Which of 11 crystals of space group I-4 has a minimum direct gap of 5.3 eV, to within 0.2 eV? To answer this, the minimum direct gap is calculated for one candidate at a time, with HSE06@PBE in GPAW 26.7.0. The geometries were not relaxed with the method used here but beforehand with PBEsol. The mean atomic mass of each candidate is known already. The values are these:

```
candidate  mean atomic mass (u)
Mg2SiGeN4                 25.67
In2CdS4                   67.18
BNO4                      14.80
GaNO4                     24.62
NaAuRe2O8                 60.03
MgAg2SiO4                 41.52
ZnAl2Te4                  89.96
SiGeO4                    27.45
ZrSi2GeO8                 29.00
AlGa4N5                   37.59
Si5GeN8                   23.22
```

Since earlier results for crystals of space group I-4 show the minimum direct gap mostly to be smaller when the mean atomic mass is higher, the candidates are chosen with this in mind.

The first candidate is MgAg2SiO4, whose minimum direct gap comes out as 2.7 eV. The result is below the target. We therefore move to a lower mean atomic mass and take BNO4 (14.80 u), which gives 9.2 eV. The last two results, taken on a straight line, point to a mean atomic mass of about 30.83 u. We therefore take ZrSi2GeO8, whose mean atomic mass of 29.00 u is nearest, and obtain 4.2 eV. From the last two results, a straight line suggests a mean atomic mass of about 25.88 u. The remaining candidate closest to this is Mg2SiGeN4 (25.67 u), giving 4.9 eV. That is too low, so the next candidate is a crystal with a lower mean atomic mass: Si5GeN8, whose mean atomic mass is 23.22 u. It gives 5.4 eV. Since this agrees with 5.3 eV, the crystal sought has been found, after five runs.